**Searching crystals that contain cadmium for a wanted elastic constant C12**

Which of these 10 crystals that contain cadmium has an elastic constant C12 of 16 GPa, within 2 GPa? The elastic constant C12 is calculated with SevenNet-0 in SevenNet 0.13.0, one candidate at a time.

The table below lists the mean nearest-neighbour distance of each candidate, as found in earlier calculations.

| candidate | structure | mean nearest-neighbour distance (Å) |
|---|---|---|
| Mg2Zn3Cd3O8 | P3m1 | 2.032 |
| Ba3Cd3SiGe2 | R32 | 3.013 |
| MgCd2NiO4 | P3m1 | 2.058 |
| CdS | zinc blende | 2.573 |
| Na3LuCdSe4 | P-43m | 2.766 |
| HgCdSe2 | P3m1 | 2.698 |
| Zn2Ga2CdO6 | R3m | 1.997 |
| Mg2ZnCd3Se2S4 | P3m1 | 2.504 |
| Ba4ZnCdSn2 | R-3m | 3.615 |
| Mn3CdTe4 | P-3m1 | 2.892 |

Among crystals that contain cadmium, a larger mean nearest-neighbour distance has mostly gone with a lower elastic constant C12 in earlier results, and the search uses that as a guide.

A first calculation for HgCdSe2 gives an elastic constant C12 of 38 GPa. Since that is too high, we pick Ba3Cd3SiGe2, whose mean nearest-neighbour distance is larger at 3.013 Å. Its result is 36 GPa. Too high. We move to a larger mean nearest-neighbour distance and try Ba4ZnCdSn2 (3.615 Å), which gives 16 GPa. So this is the crystal we were looking for.